Which of 11 crystals that contain fluorine has an elastic constant C11 of 70.02 GPa, within 4.00 GPa? We calculate the elastic constant C11 one candidate at a time with PBE+D3(BJ) in VASP. The table below lists the volume per atom for every candidate, taken from earlier calculations.

```
candidate         structure  volume per atom (Å³)
KMgF3      cubic perovskite                12.881
LiMgF3     cubic perovskite                11.636
BiF5                   I4/m                15.618
Cs2GaTlF6             Fm-3m                19.788
MoAsF                   R3m                16.003
LiAsNF                  R3m                12.146
NaMgF3     cubic perovskite                11.954
Cs2NaGaF6             Fm-3m                16.755
MgAgF3     cubic perovskite                12.228
CsF               CsCl type                24.468
MgF2                   R-3m                11.404
```

For crystals that contain fluorine, earlier results suggest that the elastic constant C11 is mostly lower where the volume per atom is larger, and the search follows this trend. The first candidate is MgF2, with an elastic constant C11 of 169.17 GPa. The value is above the target. The next candidate should have a larger volume per atom. Cs2GaTlF6 has 19.788 Å³, and it gives 67.71 GPa. This crystal is the one we were looking for, and the search ends here after two runs.